### Which share of Br replaced by I gives K4Br3Cl (Im-3m) the wanted electronic permittivity

The task is to find the share of Br replaced by I that brings the electronic permittivity of K4Br3Cl (Im-3m) to 3.007 within 0.020. I use PBEsol in VASP 6.6.1 for each run. For the calculations, I am limited to 0, 33.3, 66.7 and 100 %.

My first calculation is at 66.7 %, and the result is 3.098.

The value is above the target. To learn which direction lowers it, I run a second point at 33.3 % and get 2.995. The result lies within the tolerance, and I end the search.